**Finding the strain along [001] under uniaxial stress at which MgZn3Cd3O7 (Cm) reaches a given uniaxial stress**

Using VASP 6.6.1 and PBE, we sought the strain along [001] under uniaxial stress at which the uniaxial stress of MgZn3Cd3O7 (Cm) comes to 2.0 GPa, with a tolerance of 0.2 GPa. The calculations are limited to -1.6, -0.8, +0.8 and +1.6 %.

Starting at -1.6 %, we obtain -2.0 GPa.

Because more stretching needs more tensile stress, a result that is too low points to +0.8 %. That run gives 1.0 GPa.

A straight line through the last two runs reaches the target near +1.60 %. The nearest available setting, +1.6 %, gives 2.1 GPa.

That meets the target: +1.6 % gives 2.1 GPa, after three runs.

All runs, in the order made:

```
strain (%)  uniaxial stress (GPa)
-1.6                         -2.0
0.8                           1.0
1.6                           2.1
```